Ni3PdSi4 (Pm): solving for the share of Ni replaced by Ir that yields a given mean nearest-neighbour distance

Goal of this workflow: a mean nearest-neighbour distance of 2.346 Å (within 0.005 Å) for Ni3PdSi4 (Pm), reached by adjusting the share of Ni replaced by Ir. Each run is an r2SCAN calculation in the unnamed plane-wave code. Calculations are possible at 0, 16.7, 50, 83.3 and 100 %, and at no other settings.

To begin, we calculate at 83.3 %. The result is 2.366 Å.
We are above the target, but one run does not give us a slope. At 16.7 %, the next run gives 2.317 Å.
Going by a straight line through the two latest results, the target should be at roughly 56 %. So we take 50 %, the nearest available, and obtain 2.346 Å.
The result falls within the tolerance, which completes the search.